Crystals that contain titanium: selection by refractive index

Search across 12 crystals that contain titanium. Target refractive index: 1.6 ± 0.1. Each candidate is run with PBEsol in the unnamed code. Band gap of the candidates, from earlier calculations:

```
candidate           band gap (eV)
TiO2 (Pbcn)                  2.66
MgTiO3 (R-3)                 3.63
HfTiO4 (I-4m2)               2.26
TiGeN2O (Cc)                 2.59
CaTi2PbO6 (P4mm)             1.96
Zr2TiZn3N6 (P31m)            1.73
ZrHfTi2O8 (Cm)               3.37
NaTi2BiO6 (R3)               2.71
BaSrZrTiO6 (F-43m)           2.42
TiSi2GeO8 (C2)               4.47
Ba2TiSiO6 (Fm-3m)            2.36
SrCaTi2O6 (R3)               3.65
```

Among crystals that contain titanium, earlier results link a larger band gap to a lower refractive index in most cases. The search uses this to pick the next candidate.

Starting with TiO2, the refractive index comes out as 2.7.

Result too high. Next candidate TiSi2GeO8, band gap 4.47 eV, larger than before. Result 1.6.

Match found after two runs: this is the crystal that was sought.